This section concerns the thickness of a film with (11-20) faces needed for the minimum direct gap of AlGaPN (P3m1) to reach 1.9 eV, within a tolerance of 0.1 eV. I ran HSE06 calculations in VASP at successive settings. For the geometries, I used structures relaxed beforehand with a different method, PBE. Calculations can be carried out only at the following settings: 5.3, 7.1, 8.9 and 10.6 Å.

The initial calculation at 10.6 Å resulted in 1.2 eV.

My first run, at an end of the range of settings, fell short of the target. With every remaining setting on one side of it, I continued with 7.1 Å and obtained 1.9 eV. With this value inside the tolerance, I stopped the search after two runs in total.